We search 11 crystals of space group Immm for a crystal with a maximum zone-centre phonon frequency without LO shift of 187 cm⁻¹, accepting deviations up to 20 cm⁻¹. Each candidate is calculated separately with SevenNet-l3i5 in SevenNet 0.13.0.

The following table lists the volume per atom of each candidate, as known from earlier calculations.

```
candidate	volume per atom (Å³)
WMo3Si8	13.631
Ti2WN3	9.844
LaCr2B6	9.577
V2CrN3	8.751
Ti2MoN3	9.794
Ti2CrN3	9.340
Ag3SF2	16.478
Hf2TiSe6	22.532
GaSbTe3	30.312
Ta2NbV2C5	10.568
Co2PtSi6	13.727
```

The choice of candidate follows a trend seen in earlier results for crystals of space group Immm: where the volume per atom is larger, the maximum zone-centre phonon frequency without LO shift is mostly lower.

The calculation for Ti2MoN3, the first candidate, yields 497 cm⁻¹.

To bring the value down toward the target, a crystal with a larger volume per atom is chosen next: Hf2TiSe6, at 22.532 Å³, which gives 193 cm⁻¹.

That agrees with the target of 187 cm⁻¹ closely enough, so this is the crystal in question, and the search stops.